## Locating a required net spin moment per atom among films that contain palladium

The question is which of 12 films that contain palladium reaches a net spin moment per atom of 0.254 μB to within 0.050 μB. Candidates are calculated one after another with PBE in GPAW 26.7.0. Before these calculations, all structures were relaxed with PBEsol. The density of states near the Fermi level of each candidate is known from earlier calculations and is listed below.

```
candidate	crystal structure	film	DOS within 0.2 eV of the Fermi level (states/eV per atom)
Co3Ag2Pd(11-20)	–	8 Å, Pd at the surface	1.1
Ni3AuPd2(100)	–	13 Å, Au at the surface	1.4
NiPdPt3(100)	–	8 Å, Ni at the surface	1.7
Co3CuPd2(11-20)	–	8 Å, Cu at the surface	1.0
PdPt3Ru(100)	–	8 Å, Ru at the surface	1.5
Co3Pd2Pt(11-20)	–	8 Å, Pt at the surface	1.3
NiPd(100)	–	13 Å, Pd at the surface	1.5
FePd(11-20)	R-3m	8.0 Å	0.8
FeCo3Pd2(11-20)	–	8 Å, Fe at the surface	1.1
FePd3(111)	Cu3Au type	8.8 Å	0.8
CoAu3Pd(100)	–	8 Å, Co at the surface	0.8
CoPd(11-20)	–	8 Å, Pd at the surface	1.1
```

For films that contain palladium, previous results show that the net spin moment per atom is mostly smaller where the density of states near the Fermi level is higher. The next candidate is chosen with this in mind.

1. Co3Pd2Pt(11-20) is calculated first, giving a net spin moment per atom of 1.133 μB.
2. Above target. Next: NiPdPt3(100), higher density of states near the Fermi level (1.7 states/eV per atom). Result: 0.291 μB.

The result matches the target of 0.254 μB, so this crystal is the one looked for, found after two runs.